Target: a band gap of 1.18 eV, within 0.04 eV. Candidates: 10 films that contain aluminium. Method: PBE in the unnamed plane-wave code, one candidate per run. From earlier calculations, the mean nearest-neighbour distance is known for each candidate. The values are:

| candidate | crystal structure | film | mean nearest-neighbour distance (Å) |
|---|---|---|---|
| AlCu(100) | C2/m | 15.9 Å | 2.467 |
| TiAl4W(010) | Amm2 | 7.7 Å | 2.692 |
| AlInBiAs(11-20) | R3m | 11.2 Å | 2.593 |
| AlInSbAs(11-20) | P3m1 | 6.5 Å | 2.566 |
| Al3Cu2Au(001) | – | 13 Å, Au at the surface | 2.538 |
| AlBAs2(11-20) | R3m | 16.7 Å | 2.174 |
| Mn2AlSb(001) | P2_1 | 9.9 Å | 2.583 |
| Ba5LaAl4Si4(010) | – | 10 Å, La at the surface | 2.862 |
| AlGa2P3(010) | Imm2 | 11.7 Å | 2.361 |
| Al2InN3(11-20) | P3m1 | 8.1 Å | 1.900 |

Earlier results for films that contain aluminium show that those with a larger mean nearest-neighbour distance mostly have a smaller band gap. This guides the choice of candidates. For AlInSbAs(11-20), the first candidate, the band gap is 0.77 eV. Too low. A crystal with a smaller mean nearest-neighbour distance is chosen, AlGa2P3(010) (2.361 Å), and gives 1.18 eV. This crystal is the one sought, and the search stops after two runs.